### Finding the pressure at which Hf4WSi5 (R-3m) reaches a given density

The task is to find the pressure for which the density of Hf4WSi5 (R-3m) equals 9.804 g/cm³, allowing 0.040 g/cm³. Runs are done with r2SCAN in VASP 6.6.1. We are restricted to 0, 3, 6, 9 and 12 GPa. Any other setting cannot be run.

Began at 0 GPa and got 9.428 g/cm³. The result is too low, and pressure raises the density. Moved to 6 GPa accordingly, which gives 9.816 g/cm³. Inside the tolerance, so search finished. Total: two runs.